Screening of crystals with the spinel structure by minimum direct gap

The task is to find which of 8 crystals with the spinel structure has a minimum direct gap of 2.7 eV, within 0.2 eV. The minimum direct gap is calculated for one candidate at a time with WC in SIESTA. All calculations start from geometries relaxed with PBEsol.

The candidates and their known values of the mean atomic mass are listed below.

| candidate | mean atomic mass (u) |
|---|---|
| In2CdSe4 | 94.0 |
| Ga2CdO4 | 45.1 |
| Y2CdSe4 | 86.6 |
| Mg2SiO4 | 20.1 |
| MgAl2O4 | 20.3 |
| ZnGa2O4 | 38.4 |
| Al2CdSe4 | 68.9 |
| MgGa2O4 | 32.5 |

For crystals with the spinel structure, previous results indicate that the minimum direct gap is mostly smaller when the mean atomic mass is higher. This is used to order the candidates.

The search began with MgGa2O4. Its minimum direct gap came out as 3.2 eV.

The value lies above the target. The next calculation was for ZnGa2O4, which has a higher mean atomic mass (38.4 u), and the result was 2.7 eV.

The result matches the target of 2.7 eV, so this is the crystal that was looked for. The search took two runs.